In this exercise, the ionisation energy of 9 films with (001) faces is calculated one at a time with LDA in CP2K until one comes within 0.10 eV of 3.59 eV.

Before starting, look at the band gap of the candidates, which earlier calculations provide:

| candidate | crystal structure | film | band gap (eV) |
|---|---|---|---|
| GeO2(001) | rutile | 5.8 Å | 2.47 |
| YN(001) | – | 7 Å, Y at the surface | 0.16 |
| NaSbO2(001) | C2/c | 8.7 Å | 1.61 |
| Zr3Si3S4O8(001) | – | 8 Å, S at the surface | 1.25 |
| Al3In2N5(001) | – | 10 Å, In at the surface | 0.51 |
| LaAs2(001) | P2_1/c | 10.2 Å | 0.19 |
| GeSn(001) | Pmma | 6.2 Å, H-capped | 0.91 |
| Ga2O3(001) | C2/m | 11.4 Å | 1.12 |
| MgO(001) | rock salt | 6.2 Å | 3.81 |

For films with (001) faces, the band gap and the ionisation energy mostly rise together in earlier results, with a larger band gap going with a higher ionisation energy. The choice below follows this.

1. The first candidate is GeSn(001), with an ionisation energy of 4.99 eV.
2. Since the result is too high, we pick a crystal with a smaller band gap, namely YN(001) (0.16 eV), and get 3.59 eV.

That is within the tolerance, so this crystal is the answer, found after two runs.